# A search among boron-doped crystals that contain oxygen for a prescribed change in volume per atom

The question addressed is which of 12 boron-doped crystals that contain oxygen reaches a change in volume per atom of -1.80 %, within 0.30 %. The change in volume per atom is obtained candidate by candidate from MACE-MPA-0 calculations in MACE 0.3.16.

The distance to the site's neighbours of each candidate is known from earlier calculations and is listed below.

```
candidate   crystal structure                                                              defect  mean distance to neighbours (Å)
ScGaSiGeO7                 P1                                           B-doped, cell of 44 atoms                           1.5025
Si3GeO8                  C2/m                                           B-doped, cell of 36 atoms                           1.9516
In2Si2O7                 C2/m                                           B-doped, cell of 44 atoms                           1.5035
WGe2SnO8                 Cmm2                                           B-doped, cell of 24 atoms                           2.0622
BeTeO4                    I-4                                           B-doped, cell of 30 atoms                           1.4803
ZnSnO3                    R-3                                           B-doped, cell of 40 atoms                           2.2129
HfGeO4                   Cmmm  B-doped, −0.8% biaxial strain in the (010) plane, cell of 24 atoms                           2.1380
HfSiO4                  F-43m                                           B-doped, cell of 24 atoms                           1.4788
LuNbSi2O8               I-4m2                                           B-doped, cell of 36 atoms                           1.5326
SnSiO4                   Cmmm                                           B-doped, cell of 24 atoms                           1.9526
Mg6SnPbO2               Fm-3m                                           B-doped, cell of 30 atoms                           2.2831
CaSiO3                    P-1                                           B-doped, cell of 30 atoms                           1.5010
```

Earlier results for boron-doped crystals that contain oxygen show that those with a larger distance to the site's neighbours mostly have a larger change in volume per atom. This guides the choice of candidates.

For B-doped SnSiO4, the first candidate, the change in volume per atom comes out as 3.03 %. This is too high, so a crystal with a smaller distance to the site's neighbours is taken next. The choice is B-doped HfSiO4, with a distance to the site's neighbours of 1.4788 Å, and it gives -2.90 %. According to a linear estimate based on the last two results, the target corresponds to a distance to the site's neighbours of about 1.5667 Å. B-doped LuNbSi2O8, at 1.5326 Å, is the closest candidate remaining and gives -1.97 %. This result matches the target within the tolerance, so the crystal is the one being looked for. The search required three runs.